The task is to find the biaxial strain in the (111) plane at which LiZnN (half-Heusler) has a band gap of 0.716 eV. A deviation of 0.010 eV is allowed. Each run is a calculation with WC, done in Elk. Before these calculations, the structures had been relaxed with PBEsol. Calculations are available only at -1.5, 0, +1.5 and +3 %.

We start at +3 %. The result is 0.428 eV.

Step 2. The value from the first run is too low. That run used an end setting, so all remaining settings lie on one side of it. We take 0 % next. The result is 0.664 eV.

This is closer, but the target is not yet reached. We go further, to −1.5 %. There we get 0.723 eV.

This is within the tolerance, so the search ends.